Matching a target density within a set of crystals of space group Pm

This search asks which of 12 crystals of space group Pm reaches a density of 5.9 g/cm³, within 0.3 g/cm³. The density is computed for a single candidate at each step, with PBEsol in the unnamed plane-wave code. The table below gives the known mean atomic mass of each candidate.

```
candidate    mean atomic mass (u)
Nb3PtSi4                       73
Ti4W3MoSi8                     66
Li2YSbTeSe3                    74
Ga10SbAs2P7                    59
FeNi3B4                        34
Ba2SrTi3O9                     43
PdIr3Si3Ge                    105
Zn3Pt3Ge2                     116
Ga7InAs8                       75
CoNiPt2Si4                     78
Ba4Cl5F3                       65
CoPt3SiGe3                    111
```

In earlier results for crystals of space group Pm, mean atomic mass and density mostly rise together: a higher mean atomic mass tends to mean a higher density. The search begins with Ti4W3MoSi8, which gives 7.8 g/cm³. That is too high, so the next candidate should have a lower mean atomic mass: Ba2SrTi3O9, with 43 u. It gives 5.8 g/cm³. This is close enough, so the search ends with this crystal after two runs.